Calculations with PBE in GPAW are used to determine the biaxial strain in the (110) plane at which the strain normal to the plane of Ga2SbAs (P-4m2) comes to -1.4 %, within a tolerance of 0.1 %. For this question we are restricted to runs at -1.6, -0.8, +0.8 and +1.6 %.

The search opens with a run at -0.8 %, and the result is 0.7 %. The result up to this point is too high. It is known that a crystal that is stretched in a plane usually gets thinner across it, so the setting has to be shifted accordingly, and with +0.8 % the calculation gives -0.7 %.

If the last two results are joined by a straight line, the target falls at about +1.60 %. The closest setting on offer is +1.6 %, which gives -1.4 %. This meets the target of -1.4 % within the tolerance, and so the search is finished.